The question is which share of Nb replaced by Ta brings the volume per atom of Rb2KNb3O9 (P3m1) to 13.20 Å³, within 0.02 Å³. Calculations with r2SCAN in the unnamed code answer it. The set of possible settings is limited to 0, 33.3, 66.7 and 100 %.

First setting: 0 %. Result: 13.47 Å³. The first setting lay at the edge of the range. The resulting value was too high. The search could only continue in one direction. It continued with 33.3 %. The value there is 13.32 Å³.

The linear estimate from the last two runs is about 60 %. The closest setting on offer is 66.7 %. The result is 13.19 Å³. This matches the target within the tolerance. The search ends here.